A crystal with the wanted formation energy among crystals that contain carbon

We looked for a crystal with a formation energy of 1.5663 eV/atom, give or take 0.0700 eV/atom, among 13 crystals that contain carbon. Candidates were calculated one by one with HSE06 in the unnamed plane-wave code.

Earlier calculations give the volume per atom of each candidate, listed below.

| candidate | volume per atom (Å³) |
|---|---|
| TiVC (P4/nmm) | 11.411 |
| Sn2C (antifluorite) | 20.768 |
| TaSiC2 (P-4m2) | 12.283 |
| ZrSiC2 (P-4m2) | 13.208 |
| YIn3C3 (P6_3/mmc) | 16.165 |
| Mg2C (antifluorite) | 13.226 |
| TiSiC2 (P-4m2) | 11.651 |
| ScGa3C3 (P6_3/mmc) | 12.048 |
| Ti3TaCN3 (P-6m2) | 11.509 |
| HfSiC2 (P-4m2) | 13.067 |
| ScIn3C3 (P6_3/mmc) | 15.314 |
| TaNb3CN3 (P3m1) | 13.104 |
| Cu2C (antifluorite) | 10.143 |

Among crystals that contain carbon, a larger volume per atom has mostly gone with a higher formation energy in earlier results, and the search uses that as a guide.

First up is ZrSiC2. Its formation energy comes out at 0.0239 eV/atom.

That is too low, so next comes a crystal with a larger volume per atom: YIn3C3, at 16.165 Å³. It gives 0.4380 eV/atom.

Too low. We move to a larger volume per atom and try Sn2C (20.768 Å³), which gives 1.5749 eV/atom.

This is the crystal the search was after, found after three runs.